This search concerns 10 crystals of space group Pmmm that contain oxygen, of which one with a band gap within 0.05 eV of 4.50 eV is to be found. Each candidate is evaluated separately in VASP 6.6.1 with PBE0. All structures were relaxed beforehand with r2SCAN, and these geometries were kept for the present calculations.

The candidates and their previously known mean atomic masses are as follows.

| candidate | mean atomic mass (u) |
|---|---|
| BaSrHfTiO6 | 54.7 |
| TiSiO4 | 23.3 |
| ZrHf2TiO8 | 52.0 |
| ZrTiO4 | 33.8 |
| HfTiO4 | 48.4 |
| SnSiO4 | 35.1 |
| BaZrHfPbO6 | 71.0 |
| BaSrTiSnO6 | 48.8 |
| BaSrZrTiO6 | 46.0 |
| TiSi2SnO8 | 29.2 |

For crystals of space group Pmmm that contain oxygen, earlier results indicate that the band gap is mostly larger where the mean atomic mass is higher. The candidates are chosen on this basis.

BaZrHfPbO6 was calculated first and yielded 5.37 eV.

Since the value was above the target, HfTiO4 was tried next, with a lower mean atomic mass of 48.4 u. The result was 4.14 eV.

Joining the last two results by a straight line, the target corresponds to a mean atomic mass of approximately 55.0 u. The calculation for BaSrHfTiO6, the nearest remaining candidate at 54.7 u, gave 4.56 eV.

A linear estimate from the last two points places the target near a mean atomic mass of 53.8 u. The closest remaining candidate is ZrHf2TiO8, at 52.0 u, which yielded 4.49 eV.

The target of 4.50 eV is thereby met within the tolerance, and this crystal is identified as the one sought.